The aim is to find the biaxial strain in the (10-10) plane at which the mean nearest-neighbour distance of Mg3Sb2 (P-3m1) reaches 2.861 Å, to within 0.002 Å. Calculations with SevenNet-0+D3(BJ) in SevenNet 0.13.0 are used for this. Only the following settings can be calculated: -3, -2, -1 and 0 %.

The first run, at 0 %, gives 2.866 Å.

So far the value is too high. It is known that stretching a crystal usually moves its atoms apart. Accordingly, -2 % is tried next and gives 2.850 Å.

By a linear estimate the target lies at about -0.6 %. The nearest setting is -1 %, and it returns 2.858 Å.

No setting meets the target. -1 % and 0 % are neighbours, and 2.861 Å lies between their results, but neither is within the tolerance. The closest is -1 %, at 2.858 Å. A straight line between the two reaches 2.861 Å at about -0.6 %.